For Ga7InSe7S (P3m1), which pressure gives a density of 5.537 g/cm³, within 0.030 g/cm³? I find out by running r2SCAN+D3(BJ) calculations in VASP 6.6.1. For this exercise, runs are possible at 0, 1.5, 3, 4.5 and 6 GPa only.

The first calculation is at 0 GPa. It gives 4.992 g/cm³. With the value too low, I look at what we know: pressure raises the density. This points me to 3 GPa, and that run gives 5.384 g/cm³. By a straight line through the two most recent points, the target lies at about 4.2 GPa. At 4.5 GPa, the closest setting I can use, I get 5.529 g/cm³. This meets the target of 5.537 g/cm³ within the tolerance, and the search stops.